Which of 9 crystals that contain iron has a Fermi velocity of 3.6 ×10⁵ m/s, within 0.1 ×10⁵ m/s? Candidates are calculated one at a time with optB88-vdW in SIESTA 5.4.2. Structure relaxation had been done separately with PBEsol.

Below, each candidate is listed with its known mean atomic mass.

```
candidate         mean atomic mass (u)
FeCoPt2 (P4/mmm)                   126
FeNiPt2 (Pmmm)                     126
CdFeSO (R3m)                        54
Fe2NiPt (Pmmm)                      91
FeCoPd2 (P2/m)                      82
FeNi (WC type)                      57
FeCoNi (P3m1)                       58
AlFe3 (Fm-3m)                       49
MnFeNiPd (P4mm)                     69
```

Earlier results for crystals that contain iron show that those with a higher mean atomic mass mostly have a higher Fermi velocity. This guides the choice among the candidates. Starting with Fe2NiPt, the result is 4.1 ×10⁵ m/s. The result is above the target. A lower mean atomic mass is chosen next: MnFeNiPd, with 69 u, which gives 3.5 ×10⁵ m/s. This crystal is the one that was sought. Its value matches the target of 3.6 ×10⁵ m/s within the tolerance.